The aim here is to find at which biaxial strain in the (001) plane the in-plane stress of GeSnO4 (P2/c) comes to -6.70 GPa, within 0.70 GPa. I answer this with PBE calculations in VASP. Calculations can be carried out only at the following settings: -2, -1, +1 and +2 %.

The first run, at -1 %, gave -3.35 GPa. Given that more stretching needs more tensile stress, and that the value so far was too high, the appropriate next setting was -2 %. At this setting I found -7.12 GPa. The result agrees with the target within the tolerance, and the search was complete after two runs. From the runs performed, I estimate that exactly -6.70 GPa corresponds to about -1.89 %.